# Young's modulus across crystals of space group P6_3mc: a targeted search

Among 9 crystals of space group P6_3mc, one is sought whose Young's modulus lies within 2.0 GPa of 58.3 GPa. Each candidate is calculated in turn with r2SCAN+D3(BJ) in VASP.

Values of mean nearest-neighbour distance from earlier calculations are given for all candidates in the table below.

```json
[
  {"candidate": "In2TeSe", "mean nearest-neighbour distance (Å)": 2.74},
  {"candidate": "NiO2", "mean nearest-neighbour distance (Å)": 1.86},
  {"candidate": "Al2TeSe", "mean nearest-neighbour distance (Å)": 2.54},
  {"candidate": "MoTeS", "mean nearest-neighbour distance (Å)": 2.52},
  {"candidate": "Ga2TeSe", "mean nearest-neighbour distance (Å)": 2.49},
  {"candidate": "WTeS", "mean nearest-neighbour distance (Å)": 2.52},
  {"candidate": "NiSe2", "mean nearest-neighbour distance (Å)": 2.37},
  {"candidate": "TiSe2", "mean nearest-neighbour distance (Å)": 2.55},
  {"candidate": "ReTeS", "mean nearest-neighbour distance (Å)": 2.49}
]
```

For crystals of space group P6_3mc, previous results show that the Young's modulus is mostly lower where the mean nearest-neighbour distance is larger. The next candidate is chosen with this in mind. The first candidate is In2TeSe, and its Young's modulus comes out at 33.8 GPa. Since the value lies below the target, Al2TeSe is chosen for its smaller mean nearest-neighbour distance of 2.54 Å. Its result is 41.5 GPa. Below target. Next: NiSe2, smaller mean nearest-neighbour distance (2.37 Å). Result: 58.3 GPa. This crystal is therefore the one sought, and no further candidates are examined.